Which of 10 films with (100) faces has an ionisation energy of 5.398 eV within 0.040 eV? Candidates are calculated one after the other with HSE06 in VASP 6.6.1. The input structures were relaxed with r2SCAN prior to this work.

Values of band gap for each candidate, from earlier calculations, are listed below.

```
candidate        crystal structure             film  band gap (eV)
Ga2InSb3(100)                I-4m2            4.4 Å            1.4
Al2InSb3(100)                I-4m2            4.4 Å            1.9
Ge(100)                   P4_32_12  8.9 Å, H-capped            1.7
InCd2CuS4(100)               I-42m            5.6 Å            2.1
In3SbAs2(100)                I-4m2            8.8 Å            1.3
AlGa4Sb5(100)                 Imm2            8.7 Å            1.3
PbO2(100)                   rutile            5.0 Å            1.9
PbSe2(100)                  I4/mcm            6.4 Å            0.4
Ga2AgAsSe2(100)              I-4m2            8.0 Å            0.4
TlS(100)                    I4/mcm            3.8 Å            1.9
```

For films with (100) faces, earlier results indicate that a larger band gap mostly goes with a higher ionisation energy. The next candidate is chosen on this basis.

Starting with InCd2CuS4(100), the result is 5.621 eV. Above target. Next is Al2InSb3(100), with a smaller band gap (1.9 eV). Result: 5.388 eV. This meets the target of 5.398 eV, so the search ends with this crystal after two runs.